### Adjusting the strain along [100] under uniaxial stress to obtain the required Fermi velocity in WMo3 (P2/m)

Using VASP with SCAN, a series of runs is made to locate the strain along [100] under uniaxial stress at which the Fermi velocity of WMo3 (P2/m) matches 7.71 ×10⁵ m/s to within 0.02 ×10⁵ m/s. Prior to these calculations, all structures had been relaxed using PBEsol. Only the settings 0, +1.5, +3 and +4.5 % are available for these runs.

The first run, at 0 %, gives 7.86 ×10⁵ m/s. The first run was made at one end of the range of settings, and its value came out too high. Only settings on one side of it therefore remain, so +1.5 % was run next, giving 7.84 ×10⁵ m/s.

Still short of the target, though heading the right way, so the next run goes on to +3 %. The result is 7.70 ×10⁵ m/s. The result is within tolerance, which concludes the search. If the runs are interpolated, 7.71 ×10⁵ m/s itself would be reached at about +2.89 %.